Which biaxial strain in the (001) plane gives Nb3Rh (Pm-3n) the in-plane stress I want

I wanted the biaxial strain in the (001) plane at which Nb3Rh (Pm-3n) has an in-plane stress of 7.3 GPa, to within 0.7 GPa. To find it, I ran PBEsol in VASP 6.6.1. The only settings available for runs are -1.6, -0.8, +0.8 and +1.6 %.

I started at -0.8 %, which gives -3.9 GPa. The result so far is too low. Since more stretching needs more tensile stress, I moved to +1.6 %, which gives 6.9 GPa. The target of 7.3 GPa is met within the tolerance, and the search stops.